The aim is to find which of 11 crystals of space group Cmmm has a mean nearest-neighbour distance of 3.08 Å, within 0.03 Å. The mean nearest-neighbour distance is calculated with r2SCAN in VASP, one candidate at a time.

The mean atomic mass of each candidate is already known:

| candidate | mean atomic mass (u) |
|---|---|
| Hf3TiO8 | 59.3 |
| VFeO4 | 28.5 |
| Sr3HfSn2S9 | 64.5 |
| Ta2CuRu | 131.6 |
| Zn6Te5Se | 92.4 |
| Ti5V3Si8 | 38.6 |
| InAg2Sn | 112.3 |
| Ge4TeSe3 | 81.9 |
| Al4CoNiRu2 | 53.5 |
| MgTa2O6 | 53.6 |
| TaNb3W4 | 149.4 |

In crystals of space group Cmmm, earlier results link a higher mean atomic mass mostly to a larger mean nearest-neighbour distance. This trend guides which candidate comes next.

First, Sr3HfSn2S9 is calculated: 2.63 Å. The value is below the target. A candidate with a higher mean atomic mass, InAg2Sn at 112.3 u, gives 3.09 Å. This is within tolerance of the target, 3.08 Å, so this crystal is the one sought. The search took two runs.